Here the target is an effective hole mass of 2.852 mₑ, within 0.060 mₑ. There are 12 crystals that contain gallium to choose from. We work through them one at a time with PBE in VASP.

The table shows the minimum direct gap for every candidate, taken from earlier calculations.

| candidate | structure | minimum direct gap (eV) |
|---|---|---|
| CaGa2Si2O8 | P-3c1 | 3.8 |
| YGaN2 | Pmc2_1 | 1.4 |
| Ga2TlP3 | I-4m2 | 0.3 |
| AlGaSeO6 | P-42_1m | 0.5 |
| YGa2BN4 | Pm | 1.9 |
| AlGa5P6 | Pm | 1.7 |
| GaIn5P6 | P-4m2 | 0.5 |
| GaInCu2S4 | I-4 | 0.3 |
| Ga2O3 | R-3c | 2.6 |
| GaIn5P6 | P3m1 | 0.4 |
| Al2Ga3Sb5 | C2 | 0.3 |
| Ga3As2P | P3m1 | 0.5 |

Earlier results for crystals that contain gallium show a pattern. Those with a larger minimum direct gap mostly have a larger effective hole mass. This guides our choice.

First up is Ga2TlP3, with a result of 0.074 mₑ.

The value falls short. We choose CaGa2Si2O8 next, since its minimum direct gap, 3.8 eV, is larger. It gives 2.843 mₑ.

That is the crystal we wanted. It took two runs.